**A target formation energy among crystals that contain indium**

Target: a formation energy of -0.295 eV/atom, within 0.040 eV/atom. Candidates: 10 crystals that contain indium. Each is calculated in turn with r2SCAN in the unnamed code. Each candidate's mean nearest-neighbour distance is already known from earlier calculations, as listed below.

| candidate | structure | mean nearest-neighbour distance (Å) |
|---|---|---|
| ScIn5N6 | P3m1 | 2.14 |
| In4Ni | I4/mmm | 2.89 |
| PaInRu2 | Heusler | 2.88 |
| GaInAg2TeSe3 | P1 | 2.53 |
| ScInN2 | Fd-3m | 2.27 |
| Al2In2SbP3 | Amm2 | 2.47 |
| Al2GaIn2N5 | R3m | 1.95 |
| In2SbAs | Pmn2_1 | 2.69 |
| AlIn5Sb4AsN | Pm | 2.51 |
| LiInS2 | I-42d | 2.45 |

For crystals that contain indium, earlier results link a larger mean nearest-neighbour distance to a higher formation energy in most cases, which helps pick the next candidate.

The first candidate is GaInAg2TeSe3, with a formation energy of -0.485 eV/atom. Too low. Next comes In2SbAs, with a larger mean nearest-neighbour distance of 2.69 Å. Result: -0.301 eV/atom. That matches -0.295 eV/atom within the tolerance. The search stops after two runs.